# Choosing a crystal with a set effective hole mass from a group of crystals that contain lithium

I wanted to find out which of 12 crystals that contain lithium had an effective hole mass of 1.46 mₑ, within 0.05 mₑ. The candidates were calculated one at a time with r2SCAN in GPAW 26.7.0. Earlier calculations had given the minimum direct gap for each candidate, as shown in the following table.

| candidate | structure | minimum direct gap (eV) |
|---|---|---|
| LiNbO3 | R-3 | 4.54 |
| CaLiBr3 | cubic perovskite | 4.10 |
| LiZnP | half-Heusler | 2.16 |
| NaLiSiH6 | F-43m | 2.52 |
| Li2Cu2TeSe | P4mm | 1.21 |
| LiCdCl3 | cubic perovskite | 3.49 |
| Na2Li2TeSe | R3m | 2.70 |
| LiInSe2 | P3m1 | 0.54 |
| Li2ScSbS4 | C2/m | 1.60 |
| LiAlSn | half-Heusler | 1.52 |
| Li2S | antifluorite | 4.87 |
| BaLiSb | P-6m2 | 1.03 |

Earlier results for crystals that contain lithium showed that those with a larger minimum direct gap mostly had a larger effective hole mass, and this was used to guide the choice of candidates.

The search began with LiAlSn. Its effective hole mass came out as 0.12 mₑ. This was too low, so a crystal with a larger minimum direct gap was chosen next: LiNbO3, whose minimum direct gap was 4.54 eV. It gave 1.89 mₑ. A linear estimate based on the last two results gave a minimum direct gap of about 3.81 eV. The closest remaining candidate, CaLiBr3 at 4.10 eV, gave 1.43 mₑ. This crystal was therefore the one sought, found after three runs.